Which of 13 crystals of space group Cm has a Young's modulus of 182.50 GPa, within 6.00 GPa? The Young's modulus is calculated for one candidate at a time. The calculations use MACE-MPA-0 in MACE. Earlier calculations give the mean nearest-neighbour distance of each candidate. The table lists them.

| candidate | mean nearest-neighbour distance (Å) |
|---|---|
| Al4In2As3N3 | 2.0890 |
| Si11Ge | 2.3703 |
| Zn5SeS4 | 2.3700 |
| YSc2Al3N6 | 2.0151 |
| Mg2ZnCdSe4 | 2.5596 |
| Ca2Mg4Bi3As | 2.8955 |
| Cu2GeSe3 | 2.3942 |
| LuYO3 | 2.2067 |
| ZrSi5SnC5 | 1.9405 |
| TaNbAs3P | 2.5852 |
| FeCo3B4 | 1.9758 |
| Al5Ga3As7P | 2.4537 |
| Al2GaIn2As5 | 2.5182 |

For crystals of space group Cm, earlier results link two properties. When the mean nearest-neighbour distance is larger, the Young's modulus is mostly lower. The search follows this trend.

The first candidate is Zn5SeS4. Its Young's modulus comes out at 78.99 GPa.

Too low. The next candidate needs a smaller mean nearest-neighbour distance. That is YSc2Al3N6, at 2.0151 Å. Its result is 131.47 GPa.

The result is below the target. A crystal with a smaller mean nearest-neighbour distance is needed. ZrSi5SnC5 has a mean nearest-neighbour distance of 1.9405 Å, and it gives 179.57 GPa.

The search ends here. This crystal is the one sought.